Adjustment of the longitudinal speed of sound of AlIr (CsCl type) by variation of pressure

The target is a longitudinal speed of sound of 5.7 km/s ± 0.1 km/s for AlIr (CsCl type). The pressure is varied, and each setting is evaluated with PBEsol in VASP. Of all conceivable settings, runs are possible only at 0, 2.5, 5 and 10 GPa.

The first setting tested was 0 GPa, giving 5.3 km/s. The first run was made at the extreme end of the available settings, and its result was too low. Only settings on one side therefore remain, and 2.5 GPa was taken next. It gave 5.4 km/s. From a straight line through the last two points, the target is expected at approximately 10.0 GPa, so the nearest available setting, 10 GPa, was used next, giving 5.7 km/s. With this result inside the tolerance, the search was concluded after three runs.